## Strain along [110] under uniaxial stress as a control on the mean nearest-neighbour distance of WO3 (P4/ncc)

Our target is a mean nearest-neighbour distance of 1.8203 Å for WO3 (P4/ncc), within 0.0010 Å. We vary the strain along [110] under uniaxial stress and calculate each setting with HSE06 in the unnamed plane-wave code. We restrict the search to -3, -1.5, 0, +1.5 and +3 %, since these are the only settings at which a run is possible.

The first run, at 0 %, gives 1.8071 Å. So far the result is too low. We know that stretching a crystal usually moves its atoms apart. This points us to +3 %, and the run there gives 1.8197 Å. That value lies close enough to the target, 1.8203 Å, and we stop after two runs.